The search covers 10 crystals that contain oxygen, with the goal of a band gap of 6.0 eV within 0.2 eV. One candidate at a time is calculated with r2SCAN+D4, run in VASP 6.6.1. Structural relaxation was carried out in advance with PBE, and the values were calculated for those structures. The mean atomic mass is already known for each candidate and is listed in the following table.

```
candidate          mean atomic mass (u)
MgZnO2 (P3m1)                      30.4
Al3GaO6 (Cm)                       24.7
Ga2CdO4 (spinel)                   45.1
LuAl3O6 (R-3)                      35.2
CaMgO2 (Fd-3m)                     24.1
Mg2AlGaIn2O8 (Pm)                  35.9
SiO2 (C222_1)                      20.0
Na2Li2Se3O (P3m1)                  39.1
GaInO3 (R32)                       46.5
CO2 (P4_12_12)                     14.7
```

Earlier results for crystals that contain oxygen show that those with a higher mean atomic mass mostly have a smaller band gap. This trend guides the choice of the next candidate. For Ga2CdO4, the first candidate, the result is 2.1 eV. As the result falls short of the target, we turn to a crystal with a lower mean atomic mass, namely Al3GaO6 (24.7 u), which yields 4.3 eV. Since the last result is too low, CO2 is chosen next for its lower mean atomic mass of 14.7 u. The calculation gives 7.4 eV. A straight line through the last two results puts the target at a mean atomic mass of about 19.2 u. Of the candidates left, SiO2 (20.0 u) comes nearest, and it gave 6.1 eV. Its result matches the target of 6.0 eV within the tolerance, so the search stops after four runs with this crystal.